**Picking from crystals of space group P4/mmm by elastic constant C13**

I look for an elastic constant C13 of 78 GPa, within 4 GPa, among 15 crystals of space group P4/mmm. The calculations are done with PET-OMat-S+D3(BJ) in UPET 0.3.1, one crystal at a time. For each candidate the volume per atom is already available from earlier calculations. I list them here.

| candidate | volume per atom (Å³) |
|---|---|
| YSc2AlN4 | 11.539 |
| Li5PH2 | 12.329 |
| Rb5PH2 | 37.200 |
| CsNaPb2Br6 | 42.366 |
| ScAl2InN4 | 10.351 |
| Sc2AlInN4 | 11.019 |
| Na3HI2 | 30.721 |
| K5PH2 | 31.845 |
| Na5PH2 | 20.627 |
| YScN2 | 12.901 |
| K2NiCl4 | 27.803 |
| LiMg6InO8 | 9.792 |
| YSc5N6 | 11.804 |
| BaCaZr2O6 | 14.411 |
| Sc5InN6 | 11.486 |

Among crystals of space group P4/mmm, a larger volume per atom has mostly gone with a lower elastic constant C13 in earlier results, so I let that steer the search. The first candidate is LiMg6InO8. It gives 97 GPa. The result is too high. The next candidate should have a larger volume per atom, so I take BaCaZr2O6, with 14.411 Å³, and obtain 76 GPa. That meets the target 78 GPa within the tolerance, so the search ends with this crystal.